# Adjusting the biaxial strain in its plane to reach a target minimum direct gap in WSeS (single layer)

The question was at which biaxial strain in its plane the minimum direct gap of WSeS (single layer) comes to 2.579 eV, within 0.040 eV. I answered it by calculations with PBE0@PBE in GPAW. The structures were not relaxed in these calculations but had been relaxed with PBEsol before. Only the settings -1.5, 0, +1.5 and +3 % can be run, and no values in between.

A first run at 0 % gave a value of 3.013 eV. Since the value was too high and the direction was not yet known, I made a second run at −1.5 %, obtaining 3.285 eV. Drawing a straight line through the last two results, one arrives at about +2.4 %. The closest setting available is +3 %, and it gave 2.555 eV. As this is within the tolerance, no further runs were needed. The search took three runs in total.